## Which pressure gives the wanted lattice parameter c for In2SbAs (P-6m2)

I want the pressure at which the lattice parameter c of In2SbAs (P-6m2) reaches 21.076 Å, within 0.010 Å. I calculate it with r2SCAN in VASP 6.6.1. My choice is limited to 0, 1, 2, 3 and 4 GPa.

At 0 GPa the result is 21.363 Å. Current result: too high. Because pressure usually shortens the lattice parameters, the next setting is 1 GPa. It gives 21.273 Å. Drawing a straight line through the last two results, I expect the target at about 3.2 GPa. At 3 GPa, the nearest setting, the result is 21.112 Å. Closer, not there yet. I continue to 4 GPa and get 21.049 Å. I found no setting within the tolerance. Between the neighbours 3 GPa and 4 GPa the result passes 21.076 Å, at about 3.6 GPa if I draw a straight line. The nearer of the two is 4 GPa, with 21.049 Å.